# Which of the crystals of space group I4/mcm has the desired band gap

Among 13 crystals of space group I4/mcm, the task is to identify a crystal whose band gap equals 1.670 eV within 0.200 eV. Each candidate in turn is calculated with PBEsol in VASP 6.6.1.

The following table collects the formation energy of every candidate, taken from earlier calculations.

\begin{tabular}{lr}
\hline
candidate & formation energy (eV/atom) \\
\hline
KHCl2 & -1.32 \\
PdSi2 & -0.22 \\
Nb2B & -0.50 \\
LiInTe2 & -0.48 \\
LaScO3 & -3.59 \\
La5Si3 & -0.64 \\
Ca3TiO5 & -3.05 \\
In2Cu & -0.02 \\
Th2Al & -0.23 \\
CsHF2 & -2.33 \\
KHBr2 & -1.15 \\
CuRh2 & 0.32 \\
CsInSe2 & -0.90 \\
\hline
\end{tabular}

Earlier results for crystals of space group I4/mcm indicate that a higher formation energy mostly goes together with a smaller band gap. The choice of candidates was based on this. As a starting point, CsHF2 is calculated, giving a band gap of 6.569 eV. Since the result lies above the target, the next candidate should have a higher formation energy. This is In2Cu, with -0.02 eV/atom, and its calculation gives 0.000 eV. By a linear estimate from the last two runs, the target lies at a formation energy of about -0.61 eV/atom. The calculation for the nearest remaining candidate, La5Si3 with -0.64 eV/atom, gives 0.000 eV. The value falls short of the target, and the search therefore moves to a lower formation energy. For KHBr2, with a formation energy of -1.15 eV/atom, the result is 4.397 eV. A straight line through the last two results puts the target at a formation energy of about -0.83 eV/atom. Of the remaining candidates, CsInSe2 comes nearest, with -0.90 eV/atom, and it gives 1.705 eV. This crystal is therefore the one that was sought, found after five runs.